**Finding the biaxial strain in the (0001) plane at which CdCl2 (R-3m) reaches a chosen minimum direct gap**

Using CP2K 2026.2 and PBE+D4, we look for the biaxial strain in the (0001) plane at which the calculated minimum direct gap of CdCl2 (R-3m) equals 3.036 eV, allowing a deviation of 0.030 eV. You are limited to the settings 0, +1.5, +3 and +4.5 %, and no runs can be made at values in between.

At 0 %, where we start, the calculation gives 3.562 eV. Since the first run already sat at an end of the range and came out too high, the search can only move the other way. +3 % gives 3.201 eV. The linear estimate based on the last two runs is about +4.4 %. Since +4.5 % is the nearest setting we have, we run there and find 3.019 eV. Since the value now falls within the tolerance, no further runs are needed, and the search finishes after three runs.